At which strain along [1-100] under uniaxial stress does the volume per atom of Si13Ge (R3m) come to 20.018 Å³, within 0.010 Å³? I used Tersoff calculations in LAMMPS to find out. Only the settings -3, -2, -1 and 0 % are open to calculation here.

The first run, at 0 %, gives 20.206 Å³. The current value is too high. From physics, stretching a crystal usually gives it more volume. The next setting is therefore -2 %, and there the value is 20.014 Å³.

This is within the tolerance, so I ended the search here. From an interpolation between the runs, I estimate that exactly 20.018 Å³ is reached near -1.96 %.